# Searching crystals that contain nitrogen for a target volume per atom

Among 10 crystals that contain nitrogen, we seek one whose volume per atom is 11.33 Å³, within 0.09 Å³. Calculations with vdW-DF-cx in Quantum ESPRESSO 7.5 check the candidates one at a time.

We already know the mean atomic mass of all candidates. Here it is.

\begin{tabular}{lrr}
\hline
candidate & structure & mean atomic mass (u) \\
\hline
ZnSiN2 & R3m & 30.4 \\
ZrHgN2 & R-3m & 80.0 \\
Zr3TiN4 & Pm-3m & 47.2 \\
ZrTiN2 & P4/mmm & 41.8 \\
RuWN2 & P3m1 & 78.2 \\
Hf3TiN4 & Pm-3m & 79.9 \\
Al4PN3 & Amm2 & 22.6 \\
BN & P-6m2 & 12.4 \\
WMoN2 & P3m1 & 77.0 \\
Hf2Nb2PC2N & I4/mmm & 76.5 \\
\hline
\end{tabular}

Earlier results for crystals that contain nitrogen show a pattern. Those with a higher mean atomic mass mostly have a larger volume per atom. This guides the choice of the next candidate.

The first candidate is ZrHgN2. Its volume per atom comes out at 13.35 Å³. Too high. ZrTiN2 has a lower mean atomic mass, namely 41.8 u, so it comes next. It gives 10.79 Å³. A linear estimate points to a mean atomic mass near 49.9 u. The nearest remaining candidate is Zr3TiN4, with 47.2 u. Its result is 11.36 Å³. That matches the target of 11.33 Å³. The search ends here, after three runs.